For ZrTiPd2Sn2 (P-4m2), we search for the pressure that brings the density to 8.259 g/cm³, within 0.020 g/cm³. Each run uses r2SCAN in VASP. Only the settings 0, 2, 4 and 6 GPa are available for a run, and the search stays within them.

The search begins at 4 GPa, which gives 8.158 g/cm³. So far the value is too low. We know that pressure raises the density. This points to 6 GPa as the next setting, and it yields 8.266 g/cm³. The search ends here, since the result matches 8.259 g/cm³ within the tolerance. An interpolation between the runs places exactly 8.259 g/cm³ at about 5.87 GPa.